# Finding a crystal with a target formation energy among crystals of space group Cc

The aim is to find, among 12 crystals of space group Cc, one with a formation energy of -0.7973 eV/atom to within 0.0800 eV/atom. I compute the formation energy for one candidate at a time using SevenNet-l3i5+D3(BJ) in SevenNet 0.13.0.

Below, the candidates are listed with their mean atomic mass, which is already known.

| candidate | mean atomic mass (u) |
|---|---|
| GaIn2N3 | 57 |
| WMoSe4 | 99 |
| Al2GaSb3 | 81 |
| InCdAgSe3 | 95 |
| ZrSi2N4 | 29 |
| GaIn2Sb3 | 111 |
| CdPdO3 | 53 |
| GaB2Sb3 | 76 |
| Mg2SiGeO6 | 25 |
| Mg2GeSnO6 | 34 |
| Si2GeN4 | 26 |
| Si5GeN8 | 23 |

I guide the selection by a trend seen in earlier results for crystals of space group Cc: a higher mean atomic mass mostly comes with a higher formation energy.

For the first candidate, Al2GaSb3, the calculation gives -0.0872 eV/atom. Since the value is too high, the next candidate should have a lower mean atomic mass. I take CdPdO3 (53 u), which yields -0.4482 eV/atom. The last two results, joined by a straight line, place the target at a mean atomic mass of roughly 26 u. I take Si2GeN4, whose mean atomic mass of 26 u is closest, and obtain -0.8268 eV/atom. This crystal matches the target of -0.7973 eV/atom within the tolerance, so it is the one I was looking for. The search took three runs.